Here we look for a crystal with a surface energy of 0.55 J/m², within 0.04 J/m², among 11 films that contain indium. One candidate at a time is calculated with PET-MAD-S 1.6+D3(BJ) using UPET 0.3.1. Here is the mean nearest-neighbour distance of every candidate, taken from earlier calculations:

| candidate | crystal structure | film | mean nearest-neighbour distance (Å) |
|---|---|---|---|
| GaInSbAs(11-20) | R3m | 6.6 Å | 2.527 |
| AlInP2(11-20) | R3m | 8.1 Å | 2.379 |
| GaIn2As3(100) | Imm2 | 4.3 Å | 2.474 |
| GaInP2(11-20) | P3m1 | 4.0 Å | 2.346 |
| InAlN2(110) | I-42d | 6.6 Å | 1.892 |
| Al2GaInO6(10-10) | P-3m1 | 11.0 Å | 1.886 |
| AlIn2As2P(010) | Cm | 6.2 Å | 2.450 |
| InAlSb2(11-20) | R3m | 6.8 Å | 2.686 |
| In5SbAs4(100) | I-4m2 | 4.4 Å | 2.612 |
| In3As2P(100) | I-4m2 | 8.5 Å | 2.572 |
| InSb(110) | zinc blende | 13.8 Å | 2.806 |

Since earlier results for films that contain indium show that a larger mean nearest-neighbour distance mostly comes with a lower surface energy, the mean nearest-neighbour distance gives us a hint about where to look. As a first try, GaIn2As3(100) gives 0.60 J/m². Because the result is too high, we choose In3As2P(100), whose mean nearest-neighbour distance of 2.572 Å is larger. Its result is 0.73 J/m². The result for In3As2P(100) moved away from the target, against the rule of thumb. So mean nearest-neighbour distance is not all that counts, and the search continues. Because the result is too high, we choose InAlSb2(11-20), whose mean nearest-neighbour distance of 2.686 Å is larger. Its result is 0.67 J/m². The value lies above the target. A crystal with a larger mean nearest-neighbour distance is therefore next: InSb(110), whose mean nearest-neighbour distance is 2.806 Å. It gives 0.58 J/m². This is the crystal we were looking for, so the search is finished.